The task is to find, among 9 crystals of space group P4/mmm that contain oxygen, a crystal with a density of states near the Fermi level of 0.200 states/eV per atom within 0.010 states/eV per atom. We calculate one candidate after another with rSCAN, using VASP.

We already know the mean atomic mass of all candidates, as the following table shows.

| candidate | mean atomic mass (u) |
|---|---|
| LiCoO2 | 24.5 |
| BaZrFe2O6 | 43.6 |
| VPbNO2 | 60.8 |
| Al2SnPbO6 | 47.6 |
| PbSbNO2 | 75.0 |
| LiInO | 45.9 |
| VO2F | 25.5 |
| Sr2NbPbO6 | 57.1 |
| SrAl2SnO6 | 35.6 |

The choice follows a trend from earlier results. In crystals of space group P4/mmm that contain oxygen, the density of states near the Fermi level is mostly lower when the mean atomic mass is higher.

1. The search opens with Sr2NbPbO6, which gives 0.087 states/eV per atom.
2. Because the result is too low, we move to a lower mean atomic mass and choose BaZrFe2O6 (43.6 u). Its result is 0.460 states/eV per atom.
3. The last two results suggest, by a straight line, a mean atomic mass of about 53.0 u for the target. Among the candidates left, Al2SnPbO6 (47.6 u) is nearest, and its result is 0.193 states/eV per atom.

That is close enough to 0.200 states/eV per atom, and the search ends with this crystal.